Locating the biaxial strain in the (111) plane at which SnO2 (Pa-3) attains a required in-plane stress

The aim here is to find the biaxial strain in the (111) plane for which SnO2 (Pa-3) has an in-plane stress of -3.8 GPa, to within 0.7 GPa. Calculations were carried out with VASP at the PBE level. Runs are available at -2, -1, +1 and +2 % and at no other settings.

A calculation at +2 % gives a value of 6.3 GPa. Because more stretching needs more tensile stress, a result that is too high points towards -1 %. The calculation at that setting gives -3.8 GPa. This meets the target within the tolerance, and the search is therefore complete.